### Locating a prescribed mean nearest-neighbour distance within crystals of space group Cmmm

This section searches 8 crystals of space group Cmmm for a mean nearest-neighbour distance of 2.6554 Å, with a tolerance of 0.0300 Å. The calculations use SevenNet-l3i5 in SevenNet and proceed candidate by candidate.

The mean atomic mass of every candidate is already known. The table lists it.

<table>
<tr><th>candidate</th><th>mean atomic mass (u)</th></tr>
<tr><td>Al4TeSeO4</td><td>37.85</td></tr>
<tr><td>In4As3N</td><td>87.26</td></tr>
<tr><td>WSiGe</td><td>94.85</td></tr>
<tr><td>AgMo3</td><td>98.93</td></tr>
<tr><td>ZrSi3O8</td><td>25.29</td></tr>
<tr><td>Mn2Ni9Pt</td><td>69.43</td></tr>
<tr><td>SiGeO4</td><td>27.45</td></tr>
<tr><td>ZnCd3F8</td><td>46.22</td></tr>
</table>

In earlier results for crystals of space group Cmmm, the mean atomic mass and the mean nearest-neighbour distance mostly rise together, so a higher mean atomic mass points to a larger mean nearest-neighbour distance. This rule informs the choice.

1. For ZrSi3O8, the first candidate, the calculation yields 1.7637 Å.
2. The value lies below the target. A higher mean atomic mass is called for, and WSiGe, at 94.85 u, gives 2.6747 Å.

The tolerance is satisfied. The search ends with this crystal.